### Matching a target mean nearest-neighbour distance within crystals of space group C222

The question here is which of 14 crystals of space group C222 has a mean nearest-neighbour distance of 2.097 Å, within 0.008 Å. We calculate the mean nearest-neighbour distance for one candidate at a time with GFN1-xTB in tblite.

For each candidate the mean atomic mass is already available:

```
candidate     mean atomic mass (u)
Al4Ga2As4PN                   49.3
ZrTi3Se8                      72.2
Al2Ga4As5P                    61.5
Al4GaInP6                     39.9
NbSi4Ge6Sn                    63.3
ZrTi3S8                       40.9
In6P5N                        71.5
AlGa2In3P6                    58.1
Al4GaInAs6                    61.8
Al4Ga2SbAs4P                  58.3
Al3AsP2                       36.3
Al2Ga3InAs6                   69.0
Si2Ge3Sn                      65.5
Ti8C3N                        36.1
```

To choose among the candidates, we lean on earlier results for crystals of space group C222. In those, a higher mean atomic mass mostly came with a larger mean nearest-neighbour distance.

The first candidate is NbSi4Ge6Sn, and its mean nearest-neighbour distance comes out as 2.450 Å. That is too high, so we pick a crystal with a lower mean atomic mass next: Ti8C3N, whose mean atomic mass is 36.1 u. It gives 2.093 Å. So this crystal matches within the tolerance, and the search stops here.